The question here is which of 9 crystals that contain aluminium has a minimum direct gap of 2.18 eV to within 0.10 eV. We calculate the minimum direct gap candidate by candidate with revPBE, using SIESTA. All structures were taken from an earlier relaxation with LDA.

The mean atomic mass of each candidate is already available, as the following table shows.

| candidate | structure | mean atomic mass (u) |
|---|---|---|
| Al2GaInO6 | P-3m1 | 33.45 |
| Mg2Sc2AlGaO8 | Pm | 25.94 |
| LuAlO3 | R32 | 49.99 |
| Al2GaInS6 | R3 | 43.09 |
| AlGaO3 | R32 | 28.94 |
| ScAlO3 | R32 | 23.99 |
| Al2Ga2InAs5 | R3m | 68.28 |
| AlGa4P5 | R3m | 46.07 |
| AlInO3 | R32 | 37.96 |

Earlier results for crystals that contain aluminium show that those with a higher mean atomic mass mostly have a smaller minimum direct gap, and we use this to guide the choice among them. For Mg2Sc2AlGaO8, the first candidate, we obtain 4.05 eV. This is too high, so we turn to a crystal with a higher mean atomic mass: Al2GaInS6, whose mean atomic mass is 43.09 u. It gives 2.11 eV. This is within the tolerance of the target value, so this crystal is the one we were looking for, found after two runs.